## Finding the biaxial strain in the (111) plane at which LaAlO3 (cubic perovskite) reaches a set band gap

I want the biaxial strain in the (111) plane that brings the band gap of LaAlO3 (cubic perovskite) to 3.379 eV, within 0.010 eV, and I find it through PBEsol calculations in FLEUR. Before these calculations, I relaxed the crystal structures with PBE. The workflow only runs at a fixed set of settings, so I can choose among 0, +1.5, +3 and +4.5 % and no other values.

Starting at +1.5 %, I get 3.281 eV.

This is too low. To learn which way to move, I run a second point at +3 %, which gives 3.183 eV.

The straight line through the last two results crosses the target at about 0.0 %. At the nearest setting, 0 %, I get 3.373 eV.

The value is within the tolerance, which completes the search in three runs.